Screening of crystals that contain lanthanum for a target bulk modulus

This section searches 12 crystals that contain lanthanum for one with a bulk modulus of 139 GPa to within 6 GPa, calculating the bulk modulus of each candidate in turn with MACE-MPA-0 in MACE. Earlier calculations give the following values of the formation energy for the candidates.

| candidate | structure | formation energy (eV/atom) |
|---|---|---|
| LaMn2Ge2C | P4/mmm | -0.4153 |
| LaYTi2O6 | Fm-3m | -3.2348 |
| LaScAs2O8 | I-4m2 | -2.4157 |
| LaTiSeO2 | P4/mmm | -2.4058 |
| LaNd | R-3m | 0.0030 |
| NaLaHf2O6 | Cmmm | -3.4099 |
| LaZrN2 | R-3m | -1.5940 |
| La2Ag3Pt3 | Amm2 | -0.5679 |
| LaYCu2O4 | P2/m | -2.4809 |
| LaSe | rock salt | -2.0124 |
| LaAuSe2 | Pnnm | -1.2950 |
| Sr2LaTaP4 | C2/m | -1.0270 |

Earlier results for crystals that contain lanthanum show that those with a higher formation energy mostly have a lower bulk modulus. This guides the choice of candidates.

LaSe is taken first. Result: 67 GPa.

Too low. Moving to a lower formation energy, NaLaHf2O6 (-3.4099 eV/atom) is calculated next and gives 159 GPa.

A straight line through the previous two results gives a formation energy of about -3.1061 eV/atom for the target. Next is LaYTi2O6 (-3.2348 eV/atom), the nearest remaining, with 214 GPa.

For LaYTi2O6 the value departs from the target despite its formation energy. Factors other than formation energy play a role, and the search goes on. Since the result exceeds the target, the search turns to LaTiSeO2, whose formation energy is higher, at -2.4058 eV/atom. Its result is 136 GPa.

This is within the tolerance of the target, so this crystal is the one sought.